### Searching crystals that contain cadmium for a target formation energy

Can one of 12 crystals that contain cadmium reach a formation energy of -2.457 eV/atom? A match within 0.100 eV/atom counts. We test candidates one after another with PW91, run in GPAW. The table below gives the mean atomic mass of each candidate, which is known in advance.

| candidate | mean atomic mass (u) |
|---|---|
| ZnCd2SeS2 (P3m1) | 72.22 |
| CdAl2O4 (spinel) | 32.91 |
| Sc2CdO4 (spinel) | 38.05 |
| Zn3CdO4 (Amm2) | 46.57 |
| In2CdO4 (spinel) | 58.01 |
| Zn3CdSe4 (Amm2) | 78.05 |
| InCd (WC type) | 113.61 |
| ZnCd (WC type) | 88.89 |
| MgCdSeS (R3m) | 61.94 |
| CdPb2Se3 (P-3m1) | 127.29 |
| Cd4TeSeS2 (P3m1) | 90.04 |
| ZnCdSeS (R3m) | 72.21 |

A rule of thumb guides the next pick. In earlier results for crystals that contain cadmium, those with a higher mean atomic mass mostly have a higher formation energy.

For InCd, the first candidate, the formation energy is 0.041 eV/atom. The result is above the target. We turn to a crystal with a lower mean atomic mass: CdAl2O4, at 32.91 u. Its result is -2.470 eV/atom. That is close enough to -2.457 eV/atom. The search among the crystals ends here.